## FeB4 (Pnnm): the pressure for a given volume per atom

At which pressure does the volume per atom of FeB4 (Pnnm) reach 7.05 Å³, within 0.01 Å³? Calculations with PBE in SIESTA answer this. Runs are possible only at 0, 2.5, 5, 7.5 and 10 GPa.

A first calculation at 0 GPa yields 7.25 Å³. So far the value is too high. It is known that pressure lowers the volume per atom. This points to 2.5 GPa as the next setting. The result is 7.19 Å³. Joined by a straight line, the last two runs reach the target at about 8.3 GPa. So the next run is at 7.5 GPa, the nearest setting available. It gives 7.05 Å³. This is within the tolerance of the target. The search ends with three runs in total.

Each run above appears in the table below. The rows follow the order of the runs.

```
pressure (GPa),volume per atom (Å³)
0,7.25
2.5,7.19
7.5,7.05
```